Search for the biaxial strain in the (010) plane that gives La2IrSn4 (Amm2) a target mean nearest-neighbour distance

Target: a mean nearest-neighbour distance of 2.858 Å for La2IrSn4 (Amm2), within 0.001 Å, reached by adjusting the biaxial strain in the (010) plane. Each run is a PBEsol calculation in GPAW 26.7.0. Runs can be performed at the following settings only: 0, +1, +2 and +3 %.

The first run is made at +3 %. Result: 2.878 Å. So far the result is too high. It is known that stretching a crystal usually moves its atoms apart. The next setting was therefore +2 %, which gave 2.871 Å. The last two runs, joined by a straight line, point to about +0.1 %. At 0 %, the nearest available, 2.859 Å is obtained. The target of 2.858 Å is met within the tolerance. The search is complete after three runs.